The task is to find the biaxial strain in the (11-20) plane at which ZnTe (P6_422) has a mean nearest-neighbour distance of 2.7017 Å, to within 0.0020 Å. The calculations use HSE06 in the unnamed code. Only the following settings are available for runs: -2.4, -1.2, 0, +1.2 and +2.4 %.

The first run, at +1.2 %, gives 2.7080 Å. At this stage the value is too high. Physics helps with the next step: stretching a crystal usually moves its atoms apart. We therefore choose -1.2 %, which gives 2.6797 Å. The results at -1.2 % and +1.2 % bracket the target. A run at 0 %, between the two, yields 2.6982 Å. We are left with two neighbouring settings, 0 % and +1.2 %, whose results bracket the target of 2.7017 Å without either falling within the tolerance. The closer result belongs to 0 %: 2.6982 Å. A straight line through both results meets the target at about +0.4 %.